**Worked example: which biaxial strain in the (0001) plane yields the wanted strain normal to the plane for CdGeO3 (R-3c)**

Our target is a strain normal to the plane of −1.3 % for CdGeO3 (R-3c), with a tolerance of 0.1 %. The quantity to vary is the biaxial strain in the (0001) plane. Calculations are done with MACE-MPA-0 in MACE. Runs are possible only at the settings -2, -1, +1 and +2 %.

The first run is at −2 %. It gives 1.3 %. We have a value that is too high. It is known that a crystal that is stretched in a plane usually gets thinner across it. That points the search toward −1 %. With −1 % we obtain 0.6 %.

The linear estimate is +1.7 %. Of the available settings, +2 % is nearest. It yields −1.3 %. This lies within the tolerance, so we are done.